Goal: find the biaxial strain in the (001) plane at which CsCdCl3 (cubic perovskite) has a volume per atom of 31.132 Å³ within 0.090 Å³, using SevenNet-0+D3(BJ) calculations in SevenNet. Runs are possible only at 0, +1.5, +3 and +4.5 %.

With 0 % as the starting point, the value is 29.436 Å³. The value so far is too low. Since stretching a crystal usually gives it more volume, the next run moves to +3 %, which gives 30.555 Å³. By a linear estimate, the target lies at about +4.5 %. Running at the nearest setting, +4.5 %, yields 31.144 Å³. The target of 31.132 Å³ is met within the tolerance, and the search is complete after three runs.

Each run named in the text is listed here, earliest first.

| strain (%) | volume per atom (Å³) |
|---|---|
| 0 | 29.436 |
| 3 | 30.555 |
| 4.5 | 31.144 |